Which of 12 crystals of three elements has a maximum zone-centre phonon frequency without LO shift of 761.66 cm⁻¹, within 20.00 cm⁻¹? Candidates are calculated one by one, using MACE-MPA-0+D3(BJ) in MACE.

The table below lists the bulk modulus of every candidate, as obtained in earlier calculations.

```
candidate  structure  bulk modulus (GPa)
B6PN5          P-6m2                 156
NaAgCl2       P4/mmm                  36
Zr2Se3S           Cm                  35
Al4Se3S         P3m1                  39
MgSn7O8         I4mm                  59
MgHgS2          P3m1                  56
Ga8Se7S           Cm                  36
NbInC2        P6_3mc                 115
AlInS3           R32                  93
Li4I3Cl         P3m1                  16
MoTeSe        P6_3mc                  49
Li2MgO2        P-3m1                 116
```

Earlier results for crystals of three elements show that those with a higher bulk modulus mostly have a higher maximum zone-centre phonon frequency without LO shift. This guides the choice of candidates.

1. The first calculation, for MgHgS2, yields 322.05 cm⁻¹.
2. This is below the target, so a crystal with a higher bulk modulus was chosen next: Li2MgO2, whose bulk modulus is 116 GPa. It gives 585.90 cm⁻¹.
3. From the last two results, a linear estimate puts the target at a bulk modulus of roughly 156 GPa. Among those left, B6PN5 is nearest with 156 GPa. It yielded 1707.19 cm⁻¹.

Outcome: no match found. The guiding rule, taken together with the results so far, places the bulk modulus of the required crystal between 116 GPa and 156 GPa. No untried candidate lies in that interval. Closest result recorded: Li2MgO2, with 585.90 cm⁻¹.